# Selecting from crystals of three elements by target formation energy

This brief searches 14 crystals of three elements for a formation energy of −0.6500 eV/atom within 0.1000 eV/atom. Candidates are calculated one by one with MACE-MPA-0 in MACE 0.3.16. The table sets out the mean nearest-neighbour distance of every candidate, as known from earlier calculations.

```
candidate            mean nearest-neighbour distance (Å)
CoRh7Ru6 (P3m1)                                     2.65
GaIn3S4 (Cmmm)                                      2.78
Zr3CN2 (C2/m)                                       2.30
LaAsO4 (I4_1/amd)                                   1.85
NbV2C3 (P-3m1)                                      2.12
AuPd2Sn (Heusler)                                   2.83
NdAgSn (P6_3mc)                                     2.96
MgBe3O4 (Cm)                                        1.69
Cu3SeS2 (P-6m2)                                     2.28
SnSiO4 (P321)                                       1.76
Y3InN (Pm-3m)                                       2.62
Hf3W2Si3 (P6_3/mcm)                                 2.63
Al5NiW2 (P4/mmm)                                    2.64
Si3GeO8 (Imm2)                                      1.79
```

For crystals of three elements, earlier data link a larger mean nearest-neighbour distance to a higher formation energy in most cases, and this steers the selection.

The first candidate is Si3GeO8, with a formation energy of −2.5184 eV/atom. That is too low. The next candidate has a larger mean nearest-neighbour distance: Y3InN (2.62 Å), which gives −1.0433 eV/atom. Drawing a straight line through the last two points gives a mean nearest-neighbour distance of roughly 2.84 Å. Nearest among the rest is AuPd2Sn (2.83 Å), yielding −0.3844 eV/atom. By a linear estimate, the target corresponds to a mean nearest-neighbour distance of about 2.75 Å. Of the remaining candidates, GaIn3S4 is closest at 2.78 Å. Its result is −0.3990 eV/atom. Too high, so the search moves to a smaller mean nearest-neighbour distance and takes CoRh7Ru6, with 2.65 Å. The result is 0.0367 eV/atom. CoRh7Ru6 runs against the expected trend and moves away from the target. Other factors besides the mean nearest-neighbour distance play a part. The search continues. As the value is above the target, Hf3W2Si3 is chosen next for its smaller mean nearest-neighbour distance of 2.63 Å. It yields −0.6071 eV/atom. The result is close enough to the target, and the search among crystals stops here.